# Pressure that gives NaBr (rock salt) the wanted change in volume per atom

At which pressure does the change in volume per atom of NaBr (rock salt) come to -5.094 %? The answer is found by calculations with PBEsol+D3(BJ) in Quantum ESPRESSO 7.5. A deviation of up to 0.200 % is accepted. Only the settings 0.5, 1, 1.5 and 2 GPa are available for runs.

The search starts at 2 GPa. The result is -6.454 %.

With 1.5 GPa, the second run gives -5.040 %. It is chosen because the first run, made at the end of the range, gave a value that is too low. Only one side of the range was left to search.

This value lies within the tolerance. The search is complete after two runs.

Interpolation gives about 1.519 GPa as the setting for exactly -5.094 %.